Finding the strain along [100] under uniaxial stress that gives BaZnSO (Cmcm) a target mean nearest-neighbour distance

Target: a mean nearest-neighbour distance of 2.2661 Å for BaZnSO (Cmcm), within 0.0006 Å. I vary the strain along [100] under uniaxial stress and calculate with PBEsol, using Quantum ESPRESSO. I have no settings other than -3, -2, -1 and 0 % to work with.

I start at -1 %. It gives 2.2701 Å.
I need to correct a value that is too high. Given that stretching a crystal usually moves its atoms apart, the setting to try is -2 %. It yields 2.2672 Å.
Closer, not there yet. I continue to -3 % and get 2.2644 Å.
Neither -3 % nor -2 % is within the tolerance, although the target falls between their results. Closest: -2 %, giving 2.2672 Å. Linear interpolation puts 2.2661 Å at about -2.4 %.